# A crystal of required density, sought among crystals of three elements

The 12 crystals of three elements considered here are calculated one at a time with PBE in the unnamed plane-wave code, until one gives a density of 5.3 g/cm³ within 0.1 g/cm³.

The following table gives the known mean atomic mass of every candidate.

| candidate | mean atomic mass (u) |
|---|---|
| MnMoAs3 (cubic perovskite) | 75.1 |
| LiTiH3 (I4/mcm) | 11.6 |
| LaAl3N2 (P3m1) | 41.3 |
| Cs2NbSi6 (R-3) | 58.6 |
| CdGeAs2 (I-42d) | 83.7 |
| SiGe2N2 (P4/mbm) | 40.3 |
| Mg2Zn3O (P-3m1) | 43.5 |
| LiNbO3 (R-3m) | 29.6 |
| GaIn3P4 (P-43m) | 67.3 |
| AlCd2O (Cmmm) | 67.0 |
| NaGaF2 (P-3m1) | 32.7 |
| MgCd3Se4 (P6/mmm) | 84.7 |

The choice is guided by earlier results for crystals of three elements, in which a higher mean atomic mass is mostly accompanied by a higher density.

The first calculation, for NaGaF2, yields 3.6 g/cm³. The result falls short of the target. The next candidate is therefore GaIn3P4, whose mean atomic mass is higher at 67.3 u, and it yields 4.5 g/cm³. With the result below the target, MgCd3Se4 follows, having a mean atomic mass of 84.7 u, which is higher. Its result is 6.0 g/cm³. From the last two results, a linear estimate suggests a mean atomic mass of about 76.6 u. The remaining candidate nearest to this is MnMoAs3 (75.1 u), giving 5.4 g/cm³. As the value meets the target of 5.3 g/cm³ within the tolerance, the search ends with this crystal.